Which of 11 crystals of space group R3m that contain germanium has a minimum direct gap of 1.06 eV, within 0.10 eV? The candidates were calculated one at a time with LDA in GPAW 26.7.0 to answer this. Earlier calculations give the volume per atom of every candidate, and these values are collected in the following table.

| candidate | volume per atom (Å³) |
|---|---|
| Si3Ge | 20.33 |
| GeSnTe2 | 27.59 |
| GeSiC2 | 11.40 |
| HfGeO3 | 13.53 |
| Hf2GeN4 | 11.92 |
| SiGe3 | 21.60 |
| GePbTeSe | 26.40 |
| SiGe9 | 22.02 |
| Si3GeO8 | 17.97 |
| GePbTe2 | 28.46 |
| Si2GeN4 | 8.72 |

Earlier results for crystals of space group R3m that contain germanium show that those with a larger volume per atom mostly have a smaller minimum direct gap, and this guided the choice of candidates.

The first calculation, for Si3GeO8, gives a minimum direct gap of 4.60 eV. Since the result lies above the target, the next candidate has a larger volume per atom. It is GePbTe2, at 28.46 Å³, and it gives 0.49 eV. A linear estimate from the two latest results places the target near a volume per atom of 27.01 Å³, so GeSnTe2, whose volume per atom of 27.59 Å³ is the closest among those remaining, is next. It gives 0.27 eV. Contrary to the rule of thumb, GeSnTe2 takes the value further from the target, which shows that the volume per atom does not decide everything, and the search continues. Since the result lies below the target, the next candidate has a smaller volume per atom. It is SiGe9, at 22.02 Å³, and it gives 0.20 eV. With SiGe9, the value moves away from the target rather than toward it, so the volume per atom cannot be the whole story. The search therefore continues. As the result falls short of the target, Si3Ge, with a smaller volume per atom of 20.33 Å³, is calculated next and gives 1.09 eV. That matches 1.06 eV within the tolerance, so this crystal is the one being looked for.